The task is to find the biaxial strain in the (100) plane at which CoNi3B2 (C2) has a mean nearest-neighbour distance of 2.047 Å, to within 0.003 Å. Each run uses MACE-MPA-0 in MACE. Runs can only be done at -3.6, -2.4, -1.2 and 0 %. Nothing in between is available.

A first run at 0 % gives a value of 2.117 Å. So far the result is too high. It is known that stretching a crystal usually moves its atoms apart. This points to -1.2 % as the next setting, and it gives 2.096 Å. Joining the last two results by a straight line gives about -4.0 % for the target. At -3.6 %, the nearest setting, the result is 2.048 Å. This lies within the tolerance, and the search ends.